At which biaxial strain in the (001) plane does the density of states near the Fermi level of Ti5TlS8 (C2/m) reach 0.594 states/eV per atom, within 0.004 states/eV per atom? I ran PBEsol calculations in VASP to find out. For this check, the available settings are -2.4, -1.2, 0, +1.2 and +2.4 %, so the answer has to come from one of those.

First run at -2.4 %: 0.535 states/eV per atom. The value from the first run is too low, and that run used the end setting of the range. So the only settings worth trying are on the opposite side. With 0 % the result is 0.570 states/eV per atom. A straight line through the last two runs reaches the target at about +1.6 %. The nearest available setting is +1.2 %, which gives 0.593 states/eV per atom. That meets the target of 0.594 states/eV per atom within the tolerance. The search is finished.